We want the mean nearest-neighbour distance of Au2HgSn (P-6m2) to come to 2.779 Å, give or take 0.001 Å, by changing the pressure. Each run is a calculation with LDA in VASP. Only the following settings are available for runs: 0, 0.5, 1 and 2 GPa.

The run at 0 GPa comes first and gives 2.786 Å. Here pressure usually brings the atoms closer together. With the value so far too high, that places the next run at 0.5 GPa, and the result there is 2.782 Å. From a straight line through the last two points we estimate 0.88 GPa. The closest setting available is 1 GPa, giving 2.778 Å. This result is close enough to the target of 2.779 Å, and we stop here after three runs.